Finding the biaxial strain in the (001) plane that gives Cs4SnPbSe6 (Cm) a target density

The question is at which biaxial strain in the (001) plane the density of Cs4SnPbSe6 (Cm) reaches 4.162 g/cm³, within 0.008 g/cm³. I answered it with PET-OMat-S calculations in UPET. The settings available are 0, +1, +2 and +3 %. No other values can be run.

At 0 % the result is 4.222 g/cm³.

At this point the result is too high. The physics helps here: stretching a crystal usually lowers its density. So +2 % is the sensible next step, and it returns 4.111 g/cm³.

A straight line through the last two runs reaches the target at about +1.1 %. The nearest available setting is +1 %, which gives 4.167 g/cm³.

That meets the target within the tolerance, and the search ends here.